Strain along [010] under uniaxial stress as a means of setting the uniaxial stress of SnSeS (C2/m)

At which strain along [010] under uniaxial stress does the uniaxial stress of SnSeS (C2/m) come to 0.89 GPa, to within 0.10 GPa? Calculations with PBE+D3(BJ) in the unnamed code are used to answer this. Calculations are available only at the following settings: -1, -0.5, +0.5 and +1 %.

Starting at +0.5 %, the value obtained is 0.49 GPa. So far the result is too low. It is known that more stretching needs more tensile stress. The search therefore moves to +1 %, which yields 0.95 GPa. This is close enough to the target of 0.89 GPa to satisfy the tolerance. The search therefore ends, having required two runs. By interpolation between the results, the setting for exactly 0.89 GPa is estimated at about +0.935 %.